Problem: 10 films with (111) faces are candidates for an ionisation energy of 6.3 eV, within 0.1 eV. We calculate them one by one with PBEsol in GPAW 26.7.0. The structures had been relaxed beforehand with a different method, PBE.

From earlier calculations, the candidates have the following values of band gap.

| candidate | crystal structure | film | band gap (eV) |
|---|---|---|---|
| BaF2(111) | fluorite | 7.2 Å | 6.1 |
| TeS3(111) | Im-3m | 9.6 Å | 0.2 |
| CdF2(111) | fluorite | 15.9 Å | 2.8 |
| Rb2SnBr6(111) | Fm-3m | 12.7 Å | 1.4 |
| Ca2BrF3(111) | – | 13 Å, Br at the surface | 4.2 |
| CaF2(111) | – | 13 Å, F at the surface | 6.6 |
| Si(111) | diamond | 6.3 Å, H-capped | 1.4 |
| Rb2TiCl6(111) | Fm-3m | 17.7 Å | 2.2 |
| Cu2O(111) | Pn-3m | 12.4 Å | 0.4 |
| Cs2PbCl6(111) | Fm-3m | 18.8 Å | 1.5 |

For films with (111) faces, earlier results show that those with a larger band gap mostly have a higher ionisation energy, so the choice follows band gap.

The search begins with CdF2(111), giving 8.2 eV. Since the value is too high, TeS3(111) follows, its band gap being smaller at 0.2 eV. It yields 5.4 eV. Too low, so the next pick has a larger band gap: Cs2PbCl6(111), 1.5 eV, giving 6.9 eV. Too high, so the next pick has a smaller band gap: Cu2O(111), 0.4 eV, giving 4.5 eV. The result is below the target, so we move to a larger band gap and take Rb2SnBr6(111), at 1.4 eV. Result: 6.3 eV. Its value matches 6.3 eV within the tolerance, so this is the crystal looked for.